Which pressure gives Nb2Mo2CN3 (P3m1) the mean nearest-neighbour distance we want

Using PET-OMAD-S in UPET 0.3.1, we look for the pressure at which Nb2Mo2CN3 (P3m1) reaches a mean nearest-neighbour distance of 2.1527 Å, allowing 0.0006 Å either way. Only a fixed set of settings is available for runs, namely 0, 1.5, 3, 4.5 and 6 GPa.

Our first run is at 0 GPa, with a result of 2.1642 Å. Running 3 GPa next gives 2.1585 Å. The choice of side comes from the fact that pressure usually brings the atoms closer together, and the value before it was too high. A linear estimate from the last two runs gives about 6.1 GPa. The nearest setting we can use is 6 GPa, and it gives 2.1529 Å. That lands within the tolerance, so we are done after three runs.